Which biaxial strain in its plane gives Al2GaIn3Se6 (single layer) a minimum direct gap of 2.981 eV, within 0.030 eV? Runs with GLLB-SC in GPAW are used to find it. Before these calculations, all structures had been relaxed with PBEsol. Runs are available only at 0, +0.75, +1.5 and +2.25 %.

Starting at +1.5 %, the calculation gives 3.063 eV. The value exceeds the target. With only one run the direction is unclear. At +0.75 %, the second run gives 3.091 eV. The result moved away from the target. A run on the other side, at +2.25 %, gives 2.921 eV. No available setting reaches 2.981 eV within the tolerance. The bracketing neighbours are +1.5 % and +2.25 %. The closest result is 2.921 eV, from +2.25 %. A straight line through both results crosses the target at roughly +1.93 %.